The biaxial strain in the (001) plane that gives TaNbRu2 (P4/mmm) a chosen mean nearest-neighbour distance

This entry records a search for the biaxial strain in the (001) plane at which TaNbRu2 (P4/mmm) attains a mean nearest-neighbour distance of 2.701 Å to within 0.001 Å, using PBEsol in GPAW. For this question the available runs cover 0, +0.75, +1.5 and +2.25 % only.

The search begins at +2.25 %, where the result is 2.712 Å. The value so far is too high, and since stretching a crystal usually moves its atoms apart, the next setting to try is +0.75 %, which gives 2.701 Å. The value is close enough to the target of 2.701 Å, which ends the search after two runs.